Searching crystals of space group Amm2 for a specified mean nearest-neighbour distance

This search looks for a crystal with a mean nearest-neighbour distance of 2.6158 Å, within 0.0400 Å, among 17 crystals of space group Amm2. Each candidate is calculated separately with GFN1-xTB as implemented in tblite. For each candidate, the mean atomic mass is known in advance. The values are as follows.

| candidate | mean atomic mass (u) |
|---|---|
| In3TlAs3P | 100.57 |
| AlGa3As3P | 61.49 |
| GeSnC14 | 22.47 |
| Ga3InP4 | 55.99 |
| Ga4AsP3 | 55.84 |
| SiC | 20.05 |
| Al4BiP3 | 51.23 |
| Si5Ge2Sn | 50.55 |
| AlB5As6 | 44.21 |
| Al4AsP3 | 34.47 |
| Al3InP4 | 39.96 |
| B6PN5 | 13.82 |
| Al3InAs2P2 | 50.94 |
| B4AsP3 | 26.39 |
| In4AsP3 | 78.39 |
| Al3InAsP3 | 45.45 |
| Ga4SbAs3 | 78.18 |

For crystals of space group Amm2, earlier results indicate that the mean nearest-neighbour distance is mostly larger where the mean atomic mass is higher. This trend is used to select the next candidate.

1. The search begins with Si5Ge2Sn, which gives 2.4460 Å.
2. This is below the target, so a crystal with a higher mean atomic mass is taken next: AlGa3As3P, with a mean atomic mass of 61.49 u. It gives 2.4282 Å.
3. The result for AlGa3As3P moved away from the target, contrary to the rule of thumb, so the mean atomic mass alone does not determine the outcome. The search continues. With the value too low, the next choice is In4AsP3, whose mean atomic mass of 78.39 u is higher. The calculation gives 2.5866 Å.

The value is within the tolerance of the target, so this is the crystal that was looked for, and three runs were needed.